Which thickness of a film with (100) faces gives MgZnO2 (Ama2) the wanted band gap

Question: which thickness of a film with (100) faces brings the band gap of MgZnO2 (Ama2) to 1.948 eV, within 0.006 eV? Method: PBE in SIESTA 5.4.2. Only 4.9, 8.2, 11.5 and 14.8 Å can be used as settings.

The first calculation is done at 11.5 Å. It gives 1.898 eV.

This is too low. One run does not show which way to go, so a second run is made at 4.9 Å. It gives 1.971 eV.

Since the target falls between the values at 4.9 Å and 11.5 Å, the next setting is 8.2 Å. It gives 1.949 eV.

The search ends here, after three runs. The result is within the tolerance.